For GaIn2Cu3Se6 (P-4m2), the question was which biaxial strain in the (001) plane would bring the strain normal to the plane to 0.575 %, within 0.100 %. Runs with PBEsol in VASP were made to settle it. Runs could be carried out only at -1, -0.5, +0.5 and +1 %, so the search was restricted to these settings.

At −1 %, the first calculation gave 1.282 %. The result so far was too high. Since a crystal that is stretched in a plane usually gets thinner across it, the next run used +0.5 %, which gave −0.651 %. Treating the last two results as lying on a straight line gave an estimate of about −0.45 %, so the next run was made at −0.5 %, yielding 0.642 %. The value was within the tolerance of the target, which ended the search.